**Volume per atom of Ti2SiGe (P-6m2) as a function of biaxial strain in the (11-20) plane**

Here the volume per atom of Ti2SiGe (P-6m2) should come out at 16.466 Å³, within 0.020 Å³. The unknown is the biaxial strain in the (11-20) plane. We search for it with LDA runs in CP2K. We can only run the calculations at -2, -1, 0, +1 and +2 %.

Run one, at +1 %, returns 16.531 Å³. The result so far is too high. Physics gives a guide here: stretching a crystal usually gives it more volume. Following it, we choose −1 % and obtain 16.392 Å³.

On a straight line through the last two results, the target lies at about +0.1 %. At 0 %, the nearest available setting, we get 16.475 Å³. The target is met, so the search finishes.

For reference, the runs are set out below in the order in which they were done.

| strain (%) | volume per atom (Å³) |
|---|---|
| 1 | 16.531 |
| −1 | 16.392 |
| 0 | 16.475 |